The aim was to find the share of Se replaced by S at which the density of Na6ZnSe4 (P6_3mc) reached 2.421 g/cm³ within 0.030 g/cm³. This was determined from r2SCAN calculations in GPAW 26.7.0. The grid of settings comprised 0, 25, 50, 87.5 and 100 % only.

At 0 %, the initial calculation yielded 3.227 g/cm³. Since the result from the extreme setting used first was too high, all remaining candidates lay on one side of it. The run with 50 % followed and yielded 2.822 g/cm³.

From the last two points, a linear estimate put the target at roughly 100 %. The closest setting, 100 %, was used next and gave 2.339 g/cm³. A linear estimate from the last two runs placed the target near 92 %, so the next run was made at 87.5 %, the closest available setting. It gave 2.469 g/cm³. No available setting reproduced the target of 2.421 g/cm³ within the tolerance. It lay between the results for the neighbouring settings 87.5 % and 100 %. The better of these was 87.5 %, with 2.469 g/cm³, and a straight line through both results crossed the target at approximately 92 %.